Selecting among crystals of space group Fm-3m by density

This memo describes a search among 11 crystals of space group Fm-3m for a crystal whose density is 4.071 g/cm³, within 0.200 g/cm³. Each candidate is calculated in turn with r2SCAN in the unnamed code.

The known mean atomic mass of all candidates is listed below.

```
candidate  mean atomic mass (u)
ZrCoF6                     33.0
YH3                        23.0
Na3CeF6                    32.3
HfCoF6                     43.9
NaLaHf2O6                  61.5
AlPd7                      96.5
Cs2LiYCl6                  57.4
TiCoF6                     27.6
Al7Pt                      48.0
Mg2TaAlO6                  35.3
CaLaRu2O6                  47.7
```

The selection is guided by a trend seen in earlier results for crystals of space group Fm-3m: a higher mean atomic mass mostly comes with a higher density.

The first candidate is Na3CeF6, and its density comes out at 3.062 g/cm³. That is too low. A candidate with a higher mean atomic mass is needed, so CaLaRu2O6 (47.7 u) comes next and gives 6.542 g/cm³. A linear estimate from the last two results places the target near a mean atomic mass of 36.8 u. The closest remaining candidate is Mg2TaAlO6 (35.3 u), which gives 5.404 g/cm³. The result is above the target. We therefore move to a crystal with a lower mean atomic mass, namely ZrCoF6 (33.0 u), which gives 3.364 g/cm³. Summary of the search: no match was found. The mean atomic mass of the wanted crystal is expected to lie between 33.0 u and 35.3 u, based on the values obtained so far and the selection rule. The untried candidates all fall outside this range. The closest computed value is 3.364 g/cm³, for ZrCoF6.